## Biaxial strain in the (001) plane required for a given maximum zone-centre phonon frequency without LO shift in ScPO4 (I-4)

Target: maximum zone-centre phonon frequency without LO shift of ScPO4 (I-4) equal to 1049.51 cm⁻¹, within 0.30 cm⁻¹. The biaxial strain in the (001) plane needed is found from PBE calculations in CP2K. Only the settings 0, +0.8, +1.6 and +2.4 % are available for calculation.

Starting at 0 %, a value of 1050.39 cm⁻¹ is found. The first run was made at an end of the available range and gave a value that was too high, so only settings on one side remain. +1.6 % was run next and gave 1045.42 cm⁻¹. The runs at 0 % and +1.6 % lie on either side of the target, so +0.8 % is tried. 1049.53 cm⁻¹ is obtained. This is within the tolerance, and the search ends.

The table below lists each run described above, in the sequence in which it was made.

```
strain (%)	max. phonon at Γ, no LO shift (cm⁻¹)
0	1050.39
1.6	1045.42
0.8	1049.53
```